The task: find, among 14 crystals of space group R-3 that contain oxygen, a crystal whose lattice parameter a equals 5.682 Å to within 0.020 Å. AM05 calculations in SIESTA 5.4.2 handle one candidate at a time. Each candidate comes with a known mean atomic mass, listed below.

```json
[
  {"candidate": "Na2LiOs2O6", "mean atomic mass (u)": 48.12},
  {"candidate": "La2CdSiO6", "mean atomic mass (u)": 51.43},
  {"candidate": "La2O3", "mean atomic mass (u)": 65.16},
  {"candidate": "Y2CdSiO6", "mean atomic mass (u)": 41.43},
  {"candidate": "BaSnO3", "mean atomic mass (u)": 60.81},
  {"candidate": "CdSnO3", "mean atomic mass (u)": 55.82},
  {"candidate": "In2CdSiO6", "mean atomic mass (u)": 46.61},
  {"candidate": "Li2NbBiO6", "mean atomic mass (u)": 41.18},
  {"candidate": "LiTaO3", "mean atomic mass (u)": 47.18},
  {"candidate": "K2LiOs2O6", "mean atomic mass (u)": 51.05},
  {"candidate": "CdTiO3", "mean atomic mass (u)": 41.65},
  {"candidate": "YAlO3", "mean atomic mass (u)": 32.78},
  {"candidate": "Li2TaSbO6", "mean atomic mass (u)": 41.26},
  {"candidate": "CdGeO3", "mean atomic mass (u)": 46.61}
]
```

For crystals of space group R-3 that contain oxygen, earlier results link a higher mean atomic mass mostly to a larger lattice parameter a. We pick candidates with this in mind.

1. The first candidate is Y2CdSiO6, and its lattice parameter a comes out as 5.599 Å.
2. That is too low, so we take a crystal with a higher mean atomic mass: CdTiO3, with 41.65 u. It gives 5.258 Å.
3. The result for CdTiO3 moves away from the target, against the rule of thumb, so the mean atomic mass is not all that counts. The search continues. We need a higher mean atomic mass and take La2CdSiO6, with 51.43 u. It returns 5.683 Å.

This meets the target 5.682 Å, so this crystal is the one we look for. The search ends after three runs.